For AgCl (rock salt), which thickness of a film with (001) faces gives an ionisation energy of 5.45 eV, within 0.02 eV? Each run is a PBEsol calculation in VASP 6.6.1. The set of possible settings is fixed. It consists of 5.4, 10.9, 16.3 and 21.8 Å.

A first calculation at 21.8 Å yields 5.34 eV.

The first run used a setting at one end of the range. Its result was too low. Only settings on one side remain. The next run uses 10.9 Å and gives 5.45 eV. This lies within the tolerance. The search ends.